Goal: among 12 crystals of four elements, find one with a band gap of 1.9 eV within 0.2 eV. Each candidate is calculated in turn with HSE06 using VASP. Structures used here were relaxed beforehand with PBEsol.

Already known for every candidate is its mean atomic mass, given here.

<table>
<tr><th>candidate</th><th>structure</th><th>mean atomic mass (u)</th></tr>
<tr><td>PtPbTeS</td><td>R3m</td><td>140.5</td></tr>
<tr><td>Al2Cu2Te3S</td><td>C2</td><td>74.5</td></tr>
<tr><td>SmGd2AlN</td><td>P4/mmm</td><td>101.2</td></tr>
<tr><td>AlBSbP</td><td>P3m1</td><td>47.6</td></tr>
<tr><td>MgAl4CdO8</td><td>F-43m</td><td>26.6</td></tr>
<tr><td>MgZnSiO4</td><td>Imma</td><td>26.0</td></tr>
<tr><td>SiGeAs2O</td><td>Cc</td><td>53.3</td></tr>
<tr><td>MgZn2Cd2O5</td><td>Cm</td><td>46.0</td></tr>
<tr><td>Ba2MnMoO6</td><td>Fm-3m</td><td>52.2</td></tr>
<tr><td>MgCdTeS</td><td>R3m</td><td>74.1</td></tr>
<tr><td>Zn2Pb6Te5Se3</td><td>Amm2</td><td>140.6</td></tr>
<tr><td>Sc2Sb2Te5Se</td><td>Cm</td><td>105.0</td></tr>
</table>

For crystals of four elements, a higher mean atomic mass has mostly gone with a smaller band gap in earlier results. The choice is guided by that. The first candidate is MgCdTeS, and its band gap comes out as 1.6 eV. Too low. Turning to a lower mean atomic mass, the next candidate is SiGeAs2O (53.3 u), which gives 1.4 eV. The result for SiGeAs2O moved away from the target, against the rule of thumb, so mean atomic mass is not all that counts. The search goes on. Since the result falls short of the target, MgZn2Cd2O5 follows, with a lower mean atomic mass of 46.0 u, and yields 2.0 eV. That matches the target of 1.9 eV, so this is the crystal the search was looking for. Total: three runs.